### Search over biaxial strain in the (001) plane for a wanted mean nearest-neighbour distance of Ba2ZrRuO6 (Fm-3m)

It was to be found at which biaxial strain in the (001) plane the mean nearest-neighbour distance of Ba2ZrRuO6 (Fm-3m) comes to 2.2071 Å, within 0.0020 Å. For this, calculations were run with SevenNet-0 in SevenNet 0.13.0. The answer has to be looked for among -3, -2, -1 and 0 %, since runs are possible at these settings only.

A value of 2.1922 Å was obtained from the first run, at −2 %. The run so far gave a value that is too low, and stretching a crystal usually moves its atoms apart. This points towards −1 %, which was run next and gave 2.2071 Å. The tolerance is met by this value, so the search was concluded.